**Screening of sheets that contain tellurium by minimum direct gap**

A search was made among 11 sheets that contain tellurium for a minimum direct gap of 0.25 eV, within 0.04 eV, with each candidate calculated in turn using PBE+D3(BJ) in GPAW.

The following table records the mean nearest-neighbour distance of the candidates, taken from calculations made earlier.

```
candidate                         form  mean nearest-neighbour distance (Å)
Bi2Te2S           parallel, Te over Te                               3.0041
NaSbTeSe                  single layer                               2.7556
BiSbTeSe2      turned 180°, Se over Se                               2.8959
Ga5InTe6                  single layer                               2.5914
SbAsTeSe2                     2 layers                               2.7730
Ga2Te2ICl                     4 layers                               2.4847
Sc2BiSbTe2Se4             single layer                               2.7995
YBiTe3                        2 layers                               3.0351
In2Sb2Te3Se3                  2 layers                               2.8175
Hf3TeSe5                  single layer                               2.6884
SbAsTe2S                  single layer                               2.8237
```

For sheets that contain tellurium, previous results indicated that the mean nearest-neighbour distance and the minimum direct gap mostly moved in opposite directions, those with a larger mean nearest-neighbour distance having a smaller minimum direct gap. This informed the selection. Hf3TeSe5 was calculated first, and its minimum direct gap was found to be 1.26 eV. The value lay above the target, so the search moved to a larger mean nearest-neighbour distance. For YBiTe3, with 3.0351 Å, the calculation gave 0.22 eV. This crystal satisfied the requirement of 0.25 eV, and the search closed after two runs.